## Finding a crystal with a chosen bulk modulus among crystals that contain tin

Among 12 crystals that contain tin, we look for a bulk modulus of 55.9 GPa, within 4.0 GPa. The bulk modulus of each candidate is calculated in turn, with PBE in ABINIT 10.8.3. For each candidate, the mean nearest-neighbour distance is known from previous calculations. We list these values first.

```
candidate                  mean nearest-neighbour distance (Å)
SnSe (rock salt)                                         3.031
MgSnO3 (cubic perovskite)                                2.183
ScSnSe2I (I-4m2)                                         2.781
Si7Sn (P-43m)                                            2.413
BaSnO3 (cubic perovskite)                                2.259
MgSnN2 (P3m1)                                            2.066
GeSnO3 (cubic perovskite)                                2.198
SiSn (P-6m2)                                             2.505
Si3Sn5 (P-43m)                                           2.676
SnC (zinc blende)                                        2.204
SnS (rock salt)                                          2.922
Mg4SiSnO8 (F-43m)                                        1.886
```

We can use what is known about crystals that contain tin. In earlier results, those with a larger mean nearest-neighbour distance mostly had a lower bulk modulus, and we choose the next candidate accordingly.

Our first calculation is for MgSnN2, with a result of 113.7 GPa.

The result is above the target, so the next candidate should have a larger mean nearest-neighbour distance. We take SiSn, whose mean nearest-neighbour distance is 2.505 Å, and get 55.8 GPa.

This crystal is the one we were looking for, since its result lies within the tolerance of the target.